We search 12 crystals of three elements for a longitudinal speed of sound of 3.735 km/s, within 0.100 km/s. The calculations use PET-MAD-S 1.6 in UPET 0.3.1. One candidate is done at a time. Below is the volume per atom for each candidate, taken from earlier calculations.

```
candidate	structure	volume per atom (Å³)
Nb2AsP	Imm2	16.8
BaAsF	Cmcm	23.9
LaAg3B2	P6/mmm	15.9
W3MoSi8	Immm	13.3
VTlF8	Amm2	13.3
In6PN5	Cm	17.0
ZrInN2	P4/mmm	12.5
MoSiC2	R3m	11.5
ZrHfH4	R-3m	9.0
BaSrBi	Imm2	42.0
SrHfCl2	P-3m1	21.4
Ta2GeC	R-3m	14.2
```

Earlier results for crystals of three elements show a trend. Those with a larger volume per atom mostly have a lower longitudinal speed of sound. This guides the choice.

1. LaAg3B2 is calculated first. It gives 4.440 km/s.
2. Too high. Next comes a crystal with a larger volume per atom, SrHfCl2 (21.4 Å³). Result: 3.740 km/s.

SrHfCl2 gives 3.740 km/s. This meets the target of 3.735 km/s. The search took two runs.